### A target mean nearest-neighbour distance for Si3Ge2PbC2 (Cm): search over the biaxial strain in the (001) plane

The task is set for Si3Ge2PbC2 (Cm). At which biaxial strain in the (001) plane does its mean nearest-neighbour distance come to 2.096 Å, within 0.001 Å? Calculations with PBEsol in GPAW are used to answer this. Calculations can be carried out at -0.5, 0, +0.5 and +1 %, and at no other settings.

The starting point is +1 %. There, 2.105 Å is found. The present value is too high. The side to search is set by a known relation: stretching a crystal usually moves its atoms apart. Accordingly +0.5 % is used. It yields 2.102 Å. A straight line through the last two results points to about -0.50 %. The closest available setting, -0.5 %, gives 2.096 Å. With this, the tolerance is met after three runs. No further runs are made.

A summary of every run is given in the following table, in the order of calculation.

| strain (%) | mean nearest-neighbour distance (Å) |
|---|---|
| 1 | 2.105 |
| 0.5 | 2.102 |
| -0.5 | 2.096 |